## Pressure as a control on the mean nearest-neighbour distance of NiCu2Pt (C2/m)

I sought the pressure at which the mean nearest-neighbour distance of NiCu2Pt (C2/m) comes to 2.5472 Å with a tolerance of 0.0010 Å, running PBE calculations in the unnamed plane-wave code at several settings. Calculations are available only at the following settings: 0, 1.5, 3 and 4.5 GPa.

The run at 0 GPa, with which I began, gives 2.5616 Å. It is known that pressure usually brings the atoms closer together. With the current value too high, this points me towards 3 GPa, where the result is 2.5469 Å. This meets the target of 2.5472 Å within the tolerance, which concludes the search. Interpolation between the calculated points places exactly 2.5472 Å at approximately 2.94 GPa.